Which of 11 crystals that contain palladium has a Fermi velocity of 2.6 ×10⁵ m/s, within 0.2 ×10⁵ m/s? Candidates are calculated one after another with PBEsol in VASP.

Each candidate's volume per atom, taken from earlier calculations, is shown in the following table.

```
candidate    structure  volume per atom (Å³)
Ni3Pd             R-3m                11.622
Ag2PdSn          F-43m                17.164
AlFePdRh          Pmmm                13.361
PdTe       zinc blende                26.253
InPd2Sb         P4/mmm                18.057
ZnHg2Pd           Pmm2                17.527
MnPd3       Cu3Au type                14.300
Fe2CuPd           P3m1                12.387
TiPd              Pmma                15.069
MnFeNiPd          Pmm2                12.460
MnCoNiPd          P4mm                12.258
```

In earlier results for crystals that contain palladium, crystals whose volume per atom is larger mostly had a higher Fermi velocity. The search follows this rule within the family.

1. Starting with MnFeNiPd gives 3.1 ×10⁵ m/s.
2. Too high a value calls for a smaller volume per atom. The candidate Ni3Pd, with 11.622 Å³, is calculated next and gives 2.6 ×10⁵ m/s.

Here the crystal that was looked for is found, and no further candidates are needed.